## Setting the mean nearest-neighbour distance of Al4CuRu (P4/mmm) through the biaxial strain in the (110) plane

For Al4CuRu (P4/mmm), the aim is to find the biaxial strain in the (110) plane at which the mean nearest-neighbour distance becomes 2.5205 Å, within 0.0009 Å. This was done with PBEsol, using GPAW. I should say that runs are possible at -1.5, -0.75, 0, +0.75 and +1.5 % and at nothing in between.

The first run was at -0.75 %, with a result of 2.5164 Å.

Up to now the value is too low. It is known that stretching a crystal usually moves its atoms apart. Following that, the search moves on to 0 %, where the result is 2.5207 Å. This result is close enough to 2.5205 Å, so no further runs are needed. The search took two runs in total.